## Setting the volume per atom of SiO2 (P3_221) by uniaxial strain along z

We need the uniaxial strain along z that brings the volume per atom of SiO2 (P3_221) to 12.32 Å³, within 0.01 Å³. Runs are made with LDA in the unnamed plane-wave code. Results can be obtained only for 0, +0.75, +1.5 and +2.25 %.

At 0 %, the first calculation gives 12.22 Å³. The last result was too low. The next step follows because stretching a crystal usually gives it more volume. It is +0.75 %, which gives 12.32 Å³. This falls within the tolerance, and the search is done.